### Finding a wanted maximum gap near the Fermi level within vanadium-doped crystals

The target was a maximum gap near the Fermi level of 1.435 eV, within 0.050 eV, among 14 vanadium-doped crystals. Calculations used r2SCAN+D3(BJ) in the unnamed code, one candidate at a time.

Each candidate's change in volume per atom, as obtained in earlier calculations, is given in the following table.

```
candidate  crystal structure                     defect  change in volume (%)
SiSe2                   Ibam  V-doped, cell of 36 atoms                -0.179
GaN              zinc blende  V-doped, cell of 32 atoms                 0.497
GeO2                  rutile  V-doped, cell of 24 atoms                 0.682
AsPO4                   Pnma  V-doped, cell of 48 atoms                 1.714
W3MoS8                 P-6m2  V-doped, cell of 48 atoms                -0.671
InSe                     R3m  V-doped, cell of 28 atoms                -4.168
WMoSeS3                 P3m1  V-doped, cell of 24 atoms                -1.091
HfTiO4                 I-4m2  V-doped, cell of 30 atoms                -0.490
AlP              zinc blende  V-doped, cell of 54 atoms                 0.146
SiO2                  rutile  V-doped, cell of 48 atoms                 1.547
CaTiO3                  Pnma  V-doped, cell of 40 atoms                -0.386
WMo3Se3S5                 Pm  V-doped, cell of 24 atoms                -0.950
SiS2                    Ibam  V-doped, cell of 36 atoms                 0.082
GeS2                P4_2/nmc  V-doped, cell of 24 atoms                 0.242
```

The search drew on earlier results for vanadium-doped crystals, in which a larger change in volume per atom mostly coincided with a larger maximum gap near the Fermi level.

The first calculation, for V-doped GeS2, returned 0.816 eV. Too low. A larger change in volume per atom was sought, and V-doped SiO2, at 1.547 %, gave 1.344 eV. Below target, so the search moved to a larger change in volume per atom: V-doped AsPO4 (1.714 %) gave 3.553 eV. After three runs, no crystal was found. The results and the search rule placed the change in volume per atom of the wanted crystal between 1.547 % and 1.714 %, and none of the remaining candidates lay in that interval. The nearest value came from V-doped SiO2, with 1.344 eV.